Locating the pressure that yields a desired minimum optical phonon frequency for LaNbO4 (C2/c)

At which pressure does the minimum optical phonon frequency of LaNbO4 (C2/c) reach 121.83 cm⁻¹, within 0.70 cm⁻¹? We answer this with PBEsol calculations in VASP. No setting other than 0, 4, 8 and 12 GPa can be sampled.

At 0 GPa, the initial calculation yields 112.29 cm⁻¹.
The opening run at the edge of the range produced a value that is too low. With one side excluded, the search continues at 4 GPa, which yields 118.01 cm⁻¹.
Linear estimation from the two latest runs gives about 6.7 GPa. The nearest available setting is 8 GPa, which returns 122.00 cm⁻¹.
This lies within the tolerance, and the search ends after three runs.